**Search over pressure for a chosen lattice parameter c of SiGeO4 (P321)**

SCAN calculations in VASP 6.6.1 are used to find the pressure at which SiGeO4 (P321) has a lattice parameter c of 8.85 Å, to within 0.01 Å. The available settings are 0, 3, 6 and 9 GPa, and no runs can be made at other values.

Run 1 at 0 GPa yields 8.88 Å.

So far the result is too high. Because pressure usually shortens the lattice parameters, the search moves to 6 GPa. The result there is 8.83 Å.

On a straight line through the last two runs, the target falls at about 3.6 GPa. The run at 3 GPa, closest to that, gives 8.86 Å.

This is within the tolerance, so the search ends.